In this example, the question is at which biaxial strain in the (010) plane the mean nearest-neighbour distance of ReMo3S8 (Pmm2) reaches 2.384 Å, within 0.001 Å. To answer it, we run calculations with PBE+D3(BJ) in the unnamed plane-wave code. In this tutorial, the only settings we can run are -3, -2, -1 and 0 %.

Starting at 0 %, the result is 2.392 Å.

So far the value is too high. Since stretching a crystal usually moves its atoms apart, the next setting should lie on the side this points to, so we try -1 %. It gives 2.388 Å.

Next, we draw a straight line through the last two points. It meets the target near -2.0 %, so we run at -2 %, the closest setting, and get 2.384 Å.

We are now within the tolerance, which ends the search after three runs.